Task: among 13 crystals of two elements, find one with a volume per atom of 9.66 Å³ ± 0.80 Å³. Each candidate is calculated separately with rMS-RPBEl in VASP. The mean atomic mass of each candidate is already known:

| candidate | structure | mean atomic mass (u) |
|---|---|---|
| WMo2 | P4/mmm | 125 |
| CoMo2 | I4/mcm | 84 |
| InAs | wurtzite | 95 |
| FeO | I4/mmm | 36 |
| Sn3Bi | I-42d | 141 |
| SiSn | zinc blende | 73 |
| FeN | I4/mmm | 35 |
| GeSn2 | fluorite | 103 |
| NbSi2 | I4/mmm | 50 |
| PbF2 | fluorite | 82 |
| Cu2Sn | cubic Laves | 82 |
| Cu2Ag | cubic Laves | 78 |
| PdSe2 | Pnnm | 88 |

Earlier results for crystals of two elements show that those with a higher mean atomic mass mostly have a larger volume per atom. This guides the choice of candidates.

Starting with PbF2, the volume per atom comes out at 18.16 Å³.

Since that is too high, NbSi2, with a lower mean atomic mass of 50 u, is next. Result: 14.66 Å³.

The value exceeds the target, so the next candidate has a lower mean atomic mass. FeN, at 35 u, gives 8.45 Å³.

The linear estimate is a mean atomic mass of about 38 u. Of the remaining candidates, FeO comes closest with 36 u, and it gives 10.20 Å³.

It meets the target 9.66 Å³, and the search ends with this crystal.